Mean nearest-neighbour distance of crystals of three elements: screening for a target value

Which of 12 crystals of three elements has a mean nearest-neighbour distance of 1.83 Å, within 0.04 Å? The mean nearest-neighbour distance is calculated with SCAN+rVV10 in VASP, one candidate at a time. For every candidate the mean atomic mass is known beforehand. It is given below.

| candidate | structure | mean atomic mass (u) |
|---|---|---|
| SmB5C | P4mm | 30.92 |
| YAuO2 | R-3m | 79.47 |
| LuBO3 | R-3c | 46.76 |
| Ti2TaW5 | I4/mmm | 149.49 |
| Sn2SeS | R-3m | 87.11 |
| Ge2SeS | R-3m | 64.07 |
| GaInS3 | Cmc2_1 | 56.14 |
| LiZnAs | half-Heusler | 49.08 |
| MgTiPt2 | P4/mmm | 115.58 |
| AlGaO3 | Cmc2_1 | 28.94 |
| InGeTe3 | P-31m | 114.05 |
| Al2GaAs3 | Imm2 | 58.08 |

Previous results show that, for crystals of three elements, the mean atomic masses and mean nearest-neighbour distances mostly rise together: a higher mean atomic mass goes with a larger mean nearest-neighbour distance. The choice was made accordingly.

The first candidate is Sn2SeS. Its mean nearest-neighbour distance comes out as 2.93 Å. This is too high, so a crystal with a lower mean atomic mass is taken next: AlGaO3, with 28.94 u. It gives 1.83 Å. With this result the search ends, since this crystal is the one being looked for.